# Which pressure brings Os (hcp) to the set volume per atom

Target: a volume per atom of 14.20 Å³ for Os (hcp), within 0.01 Å³, to be reached by adjusting the pressure. Runs use CHGNet 0.3.0 in the chgnet package. Possible settings: 0, 2, 4 and 6 GPa only.

Starting at 0 GPa: 14.36 Å³.
Current result too high, and pressure lowers the volume per atom, so the search moves to 2 GPa. Result: 14.28 Å³.
By a straight line through the last two points, the target lies at about 4.0 GPa. The run at 4 GPa, the closest setting available, gives 14.20 Å³.
Close enough to 14.20 Å³, and the search stops here.